We looked for the share of Ba replaced by Ca that brings the volume per atom of BaTiO3 (cubic perovskite) to 12.5 Å³, with a tolerance of 0.1 Å³, using rigid-ion Morse in LAMMPS 22 Jul 2025. Our choice was restricted to the settings we could actually run, which were 0, 25, 50, 75 and 100 %.

The first run, at 75 %, gives 11.8 Å³.

The value is below the target, but from a single run we do not know in which direction to move. A second run at 25 % gives 12.5 Å³. This is close enough to 12.5 Å³, and we are done after two runs.